**Search over biaxial strain in the (0001) plane for a target strain normal to the plane in ZrHfAl4C5 (R3m)**

At what biaxial strain in the (0001) plane does the strain normal to the plane of ZrHfAl4C5 (R3m) come to 0.91 %, within 0.09 %? To answer this, we ran calculations with MACE-MPA-0 in MACE at a sequence of settings. The set of settings we were able to run comprises -1.6, -0.8, +0.8 and +1.6 % and nothing else.

We began at +0.8 % and obtained −0.45 %. The value obtained so far was too low, and since a crystal that is stretched in a plane usually gets thinner across it, the search moved to −0.8 %, which gave 0.47 %. A straight line through the last two runs reaches the target at about −1.57 %. The nearest available setting is −1.6 %, and the run there gave 0.96 %. The result matches the target of 0.91 % within the tolerance, and with three runs made the search was finished.